The task is to find a crystal with a shear modulus of 51.16 GPa among 10 crystals that contain aluminium. A result within 0.60 GPa counts. We run PBE+D4 in CP2K, one candidate at a time.

Earlier calculations give the mean nearest-neighbour distance of each candidate. They are listed below.

\begin{tabular}{lrr}
\hline
candidate & structure & mean nearest-neighbour distance (Å) \\
\hline
Al3BSb2As2 & Amm2 & 2.373 \\
Al3BN4 & P-43m & 1.738 \\
AlSb & zinc blende & 2.667 \\
AlBBiAs & P3m1 & 2.261 \\
Al3BAs4 & P-43m & 2.264 \\
Al6Sb2As3P & Cm & 2.455 \\
Al2InAs3 & P3m1 & 2.481 \\
Al2SbAs & P-4m2 & 2.533 \\
Al2AsP & R3m & 2.386 \\
Al3SbAsP & Cm & 2.431 \\
\hline
\end{tabular}

For crystals that contain aluminium, past results show a trend. When the mean nearest-neighbour distance is larger, the shear modulus is mostly lower. We let this guide the search.

First up: Al3BN4. We get a shear modulus of 151.48 GPa.

Too high, so the next pick has a larger mean nearest-neighbour distance. That is Al6Sb2As3P, at 2.455 Å, and it comes out at 38.10 GPa.

A linear estimate gives a mean nearest-neighbour distance of about 2.372 Å. We choose Al3BSb2As2, whose mean nearest-neighbour distance of 2.373 Å is the closest remaining. The calculation gives 40.03 GPa.

With the result below the target, the search moved to Al3BAs4, whose mean nearest-neighbour distance is smaller at 2.264 Å, and obtained 50.85 GPa.

This crystal is the one we were looking for.